Looking through crystals that contain tantalum for a given density of states near the Fermi level

We're looking among 13 crystals that contain tantalum for one with a density of states near the Fermi level of 0.50 states/eV per atom, give or take 0.02 states/eV per atom. Each candidate is calculated with r2SCAN+rVV10 in the unnamed plane-wave code, one after the other. Each candidate's mean nearest-neighbour distance is already known from earlier calculations, and the table shows them.

```
candidate	mean nearest-neighbour distance (Å)
TaW (Cmmm)	2.7702
TaSnSe4 (P-3m1)	2.6486
TaNiGe (P6_3mc)	2.4602
TaO (Pm-3m)	2.0995
TaWC (P3m1)	2.1406
Ta2Co4Si3Ge (Amm2)	2.3084
Ta3WMo2 (P4/mmm)	2.7782
SrTaO3 (cubic perovskite)	2.1770
TaCo5 (C2/m)	2.4397
TaCrC2 (P4/mmm)	2.1612
TaSe2 (CdI2 type)	2.5926
TaSnPbC (R3m)	2.3420
TaCo2Ir (P4/mmm)	2.6160
```

We can lean on what is known for crystals that contain tantalum. There, those with a larger mean nearest-neighbour distance have mostly shown a higher density of states near the Fermi level, and this guides the choice. First we calculate TaW. The result is 0.72 states/eV per atom. The value is above the target, so we move to TaNiGe, with its smaller mean nearest-neighbour distance of 2.4602 Å. It gives 0.44 states/eV per atom. Using a straight line through the two latest results, we'd want a mean nearest-neighbour distance of about 2.5266 Å. Among those left, TaSe2 is nearest at 2.5926 Å, and its result is 0.51 states/eV per atom. This result falls within the tolerance, which makes this crystal the one being looked for.